Locating the strain along [010] under uniaxial stress at which Si2GeSnO8 (Imm2) attains a given volume per atom

This section reports on a search for the strain along [010] under uniaxial stress at which Si2GeSnO8 (Imm2) attains a volume per atom of 9.488 Å³, with a tolerance of 0.006 Å³. All runs use PBEsol in GPAW 26.7.0. Only the settings 0, +0.5, +1 and +1.5 % are open to calculation in the present work.

The initial run was made at 0 % and produced 9.375 Å³. It is established that stretching a crystal usually gives it more volume. Given that the value so far is too low, the next setting to examine is +0.5 %, and its result is 9.413 Å³. A linear estimate from the last two results places the target at about +1.49 %. The run was made at +1.5 %, the closest setting available, and yielded 9.491 Å³. The search is therefore complete, having required three runs in total.

All of the runs discussed in this section are collected below in chronological order.

```json
[
  {"strain (%)": 0, "volume per atom (Å³)": 9.375},
  {"strain (%)": 0.5, "volume per atom (Å³)": 9.413},
  {"strain (%)": 1.5, "volume per atom (Å³)": 9.491}
]
```